### Finding the pressure that gives NbIrRu2O8 (Imm2) a chosen lattice parameter a

The question here is at which pressure the lattice parameter a of NbIrRu2O8 (Imm2) reaches 6.434 Å, to within 0.004 Å. We answer it with PBEsol calculations in the unnamed code. The set of possible runs is fixed: 0, 2.5, 5 and 10 GPa.

Starting at 0 GPa, the result is 6.453 Å. As pressure usually shortens the lattice parameters, and the result so far is too high, 5 GPa is tried next. It yields 6.408 Å. The linear estimate based on the last two results is about 2.1 GPa, so the next run is at 2.5 GPa, the nearest available setting. It gives 6.435 Å. That is within the tolerance, and the search is complete.